Our goal is a crystal with a maximum gap near the Fermi level of 4.21 eV, within 0.05 eV, chosen from 9 point defects in crystals that contain zinc. The calculations use PBE in CP2K, and we run them for one candidate at a time.

For each candidate, the change in volume per atom is already known from earlier calculations. The table that follows lists them.

| candidate | crystal structure | defect | change in volume (%) |
|---|---|---|---|
| ZnHgS2 | P3m1 | 11.1% Ga | −0.5 |
| Zn4Te2SeS | Amm2 | 12.5% Cu | −1.6 |
| ZnIn2Se4 | I-42m | 25% Si | −2.1 |
| MgZnF4 | Cmmm | Al-doped, −2% biaxial strain in the (001) plane, cell of 24 atoms | 1.0 |
| InGaZnO4 | R3m | 14.3% Si | −0.3 |
| ZnHgSiS4 | I-4 | Ge-doped, cell of 56 atoms | 0.4 |
| NbZn2BiN4 | Pm | Pb-doped, −0.75% biaxial strain in the (010) plane, cell of 32 atoms | −0.3 |
| ZnAl4SnO8 | C2/m | 6.25% N | −1.2 |
| ZnCdSeS | Pmm2 | P-doped, cell of 32 atoms | 0.1 |

Among point defects in crystals that contain zinc, a larger change in volume per atom mostly goes together with a larger maximum gap near the Fermi level, as earlier results show. This gives us a useful hint for choosing the next candidate. First we take ZnAl4SnO8 with 6.25% N, for which the maximum gap near the Fermi level is 1.14 eV. Too low, so next comes Al-doped MgZnF4 with a larger change in volume per atom of 1.0 %, giving 4.23 eV. We can stop here: this crystal meets the target of 4.21 eV.